The question is which of 14 magnesium vacancies has a defect formation energy of 3.88 eV. A tolerance of 0.30 eV is allowed. Each candidate is calculated one at a time with PET-OMat-S in UPET.

Earlier calculations give the outward shift of the neighbours of each candidate. The table lists these values.

| candidate | crystal structure | defect | mean outward shift of neighbours (Å) |
|---|---|---|---|
| MgZnCd2S4 | P3m1 | Mg vacancy, cell of 31 atoms | 0.06 |
| CaMgAsBr | Pmm2 | Mg vacancy, cell of 31 atoms | 0.29 |
| MgS | rock salt | Mg vacancy, cell of 53 atoms | 0.10 |
| BaMg2 | P6_3/mmc | Mg vacancy (12-fold site), cell of 35 atoms | 0.01 |
| Mg3Sb2 | P-3m1 | Mg vacancy (6-fold site), cell of 44 atoms | 0.08 |
| Li2Mg | Cmcm | Mg vacancy, cell of 35 atoms | -0.05 |
| Mg2ZnCdO4 | P3m1 | Mg vacancy (site 2 of 2), cell of 31 atoms | 0.18 |
| MgZnF4 | Cmmm | Mg vacancy, −2% biaxial strain in the (001) plane, cell of 23 atoms | 0.14 |
| MgCl2 | P4_2/mnm | Mg vacancy, −1% biaxial strain in the (001) plane, cell of 23 atoms | 0.07 |
| MgZn2CdTe4 | P-4m2 | Mg vacancy, cell of 31 atoms | -0.16 |
| Mg4ZnO5 | R-3m | Mg vacancy (site 1 of 2), cell of 39 atoms | 0.13 |
| Mg2Zn3O5 | R3m | Mg vacancy (site 1 of 2), cell of 29 atoms | 0.27 |
| LaMgNi4 | F-43m | Mg vacancy, cell of 23 atoms | 0.02 |
| Mg2SiSnN4 | I-4 | Mg vacancy (site 1 of 2), cell of 31 atoms | 0.23 |

The choice rests on earlier results for magnesium vacancies. There, a larger outward shift of the neighbours mostly comes with a higher defect formation energy.

1. We start with the Mg vacancy in Mg2ZnCdO4. The result is 8.12 eV.
2. The value is too high. We choose the Mg vacancy in LaMgNi4, whose outward shift of the neighbours is smaller, at 0.02 Å. It returns 0.70 eV.
3. Draw a straight line through the last two points. It meets the target near an outward shift of the neighbours of 0.09 Å. The Mg vacancy in Mg3Sb2 is closest, at 0.08 Å, and yields 1.32 eV.
4. The result lies below the target. So we move to a larger outward shift of the neighbours. The Mg vacancy in MgZnF4, with 0.14 Å, gives 11.60 eV.
5. The last two results define a straight line. It reaches the target at an outward shift of the neighbours of roughly 0.09 Å. The nearest candidate left is the Mg vacancy in MgS, at 0.10 Å, which gives 3.84 eV.

3.84 eV is close enough to 3.88 eV. So the Mg vacancy in MgS is the answer, found after five runs.